The goal is a Young's modulus of 71.96 GPa, within 9.00 GPa. We test 12 crystals that contain gallium one by one, using PET-OMat-S in UPET. Earlier calculations provide the following values of mean nearest-neighbour distance.

| candidate | structure | mean nearest-neighbour distance (Å) |
|---|---|---|
| Al2Ga5InAs8 | Pm | 2.50 |
| GaIn5As3P3 | P31m | 2.55 |
| NbCr2Ga | Ama2 | 2.46 |
| AlGa2In2P5 | I-4m2 | 2.43 |
| AlGa4InN6 | Cm | 1.96 |
| GaIn2B2P5 | R3m | 2.18 |
| Li2Ga2Te3Se | Fmm2 | 2.57 |
| Al2GaBN4 | Aem2 | 1.74 |
| Ga6In6Sb2AsP9 | Pm | 2.48 |
| Al3Ga3Sb4As2 | Pm | 2.59 |
| GaAlN2 | Pmn2_1 | 1.91 |
| GaCo | CsCl type | 2.50 |

Earlier results for crystals that contain gallium show that a larger mean nearest-neighbour distance mostly goes with a lower Young's modulus. This guides the choice.

We start with GaCo. It gives 157.33 GPa. Since the value is too high, we try Al3Ga3Sb4As2. Its mean nearest-neighbour distance of 2.59 Å is larger. The result is 76.01 GPa. It meets the target within the tolerance. The search ends after two runs.